Our target is a band gap of 2.710 eV for HfSnO4 (P-4m2), with a tolerance of 0.020 eV. The setting we vary is the pressure, and each run uses r2SCAN+rVV10 in VASP. The crystal structures were relaxed beforehand with PBEsol, a different method from the one used for these values. In this workflow the setting can take the values 0, 5, 10, 15 and 20 GPa and nothing in between.

We start at 0 GPa and obtain 2.479 eV. The first run used the setting at one end of the available range, and its result was too low. That leaves only the settings on one side, so the workflow moves on to 5 GPa, which gives 2.597 eV. A linear estimate based on the last two runs points to about 9.8 GPa. At 10 GPa, the closest setting available, we obtain 2.700 eV. That is close enough to 2.710 eV to fall within the tolerance, and the search stops after three runs.